### Screening crystals that contain antimony by their formation energy

Here is our question. Which of 8 crystals that contain antimony has a formation energy of -0.21 eV/atom, within 0.05 eV/atom? We calculate the formation energy for one candidate at a time, using LDA in GPAW. The next table shows one known value per candidate. It is the volume per atom, taken from earlier calculations.

\begin{tabular}{lrr}
\hline
candidate & structure & volume per atom (Å³) \\
\hline
Al2Ga2Sb3P & Amm2 & 25.9 \\
TiNiSb & half-Heusler & 16.3 \\
Sc4SbAs3 & Pm-3m & 20.4 \\
In4Bi3Sb & I4mm & 27.9 \\
TiCoSb & half-Heusler & 15.9 \\
TiFeSb & half-Heusler & 16.2 \\
Al3GaSb4 & I-42m & 28.2 \\
SbAsO4 & I4\_1/a & 11.7 \\
\hline
\end{tabular}

We can use earlier results for crystals that contain antimony. In these, a larger volume per atom usually comes with a higher formation energy. So the volume per atom helps us choose.

The search starts at Sc4SbAs3. There the formation energy is -1.31 eV/atom. This falls short of the target. Next we look for a larger volume per atom. We take Al3GaSb4, whose volume per atom is 28.2 Å³. It yields -0.15 eV/atom. A straight line through the last two results puts the target at a volume per atom of about 27.8 Å³. Of the remaining candidates, In4Bi3Sb comes nearest (27.9 Å³), and it gives 0.00 eV/atom. With In4Bi3Sb, we got further from the target. The rule of thumb did not work here. Other things besides the volume per atom matter. The search goes on. Since the result is too high, I chose a crystal with a smaller volume per atom next, namely Al2Ga2Sb3P (25.9 Å³), and it gives -0.18 eV/atom. Here we have found the crystal we were looking for. No more candidates need checking.